Finding the strain along [001] under uniaxial stress that sets the mean nearest-neighbour distance of FeSn2 (I4/mcm)

For FeSn2 (I4/mcm) we seek the strain along [001] under uniaxial stress that brings its mean nearest-neighbour distance to 2.7036 Å, allowing a tolerance of 0.0006 Å. The calculations are run with PBEsol in VASP. Runs are available at -2, -1, 0, +1 and +2 % only, so the answer must be sought among these settings.

The opening run is made at 0 %, and it returns 2.7054 Å. It is known that stretching a crystal usually moves its atoms apart. With the present result too high, that points us towards -1 %, and the calculation there gives 2.7022 Å. The target of 2.7036 Å lies between the results for -1 % and 0 %, which are neighbouring settings, but neither result is within the tolerance. The closer of the two is -1 %, with 2.7022 Å. A straight line between the two results reaches the target at about -0.6 %.